Screening crystals of space group I-4m2 for a chosen volume per atom

I looked for a crystal among 11 crystals of space group I-4m2 whose volume per atom is 26.4 Å³ to within 0.5 Å³, computing one at a time with PBE in GPAW. The mean atomic mass is already known for each candidate:

```
candidate	mean atomic mass (u)
GaPb	138.46
ZnHg2Te3	141.56
SiPb	117.64
ZrCoRuSi2	61.48
MgZn2Se2S	57.51
RbAlH4	19.41
ZrPdRuSi2	70.98
NbMoO4	42.14
VAlO4	23.65
AlGa2SbAs2	73.01
TiNiRuSi2	52.76
```

Among crystals of space group I-4m2, those with a higher mean atomic mass have mostly had a larger volume per atom in earlier results. That guides which candidate to try. I started with ZrCoRuSi2. Its volume per atom comes out as 14.7 Å³. As the value fell short of the target, ZnHg2Te3, whose mean atomic mass is higher at 141.56 u, was calculated next and gave 34.1 Å³. By a linear estimate the target needs a mean atomic mass of about 109.78 u. I ran SiPb (117.64 u), the nearest remaining, and got 24.6 Å³. Too low. A higher mean atomic mass should help, so the next candidate is GaPb, with a mean atomic mass of 138.46 u. It gives 26.4 Å³. This crystal fits, so the search stops.